## Search over biaxial strain in the (001) plane for a chosen Fermi velocity in ZrHfN2 (P4/mmm)

Aim: find the biaxial strain in the (001) plane at which ZrHfN2 (P4/mmm) has a Fermi velocity of 9.818 ×10⁵ m/s, within 0.010 ×10⁵ m/s. Calculations with optB88-vdW in VASP. Geometries come from an earlier relaxation with PBEsol. Only the following settings are open for runs: 0, +0.8, +1.6 and +2.4 %.

Initial setting 0 %. Result: 9.999 ×10⁵ m/s.

The starting setting was the end of the available range, and its value was too high. The search can move in one direction only. Next: +1.6 %, giving 9.816 ×10⁵ m/s.

The target was 9.818 ×10⁵ m/s, and this result is within tolerance. Done.